Which of 9 crystals of four elements has a band gap of 1.00 eV, within 0.05 eV? The band gap is calculated with WC in FLEUR MaX-R8.1, one candidate at a time. The crystal structures had been relaxed with PBE before these calculations.

The following table gives the known mean atomic mass for every candidate.

\begin{tabular}{lrr}
\hline
candidate & structure & mean atomic mass (u) \\
\hline
Zr2V2SiGe & P4mm & 64.17 \\
KLaSn2O6 & Fm-3m & 51.14 \\
YScIn2N4 & Pmm2 & 52.44 \\
Al2GaInN4 & P3m1 & 36.82 \\
LiZr2AsO6 & P4/mmm & 36.03 \\
TaFePb2O6 & Fm-3m & 74.72 \\
Cd3CoAgPt3 & P4mm & 136.16 \\
ScAl2InN4 & P3m1 & 33.72 \\
Al3Ga3Sb2As4 & Pm & 69.44 \\
\hline
\end{tabular}

For crystals of four elements, earlier results link mean atomic mass and band gap: where the mean atomic mass is higher, the band gap is mostly smaller. This trend guides the choice.

1. Starting with TaFePb2O6, the band gap comes out as 0.24 eV.
2. This is too low, so the next candidate has a lower mean atomic mass: ScAl2InN4, at 33.72 u. It gives 1.56 eV.
3. Joining the last two results by a straight line gives a mean atomic mass of about 51.11 u. Among those left, KLaSn2O6, at 51.14 u, is nearest. Its result is 0.98 eV.

The search ends with KLaSn2O6, whose value of 0.98 eV meets the target of 1.00 eV.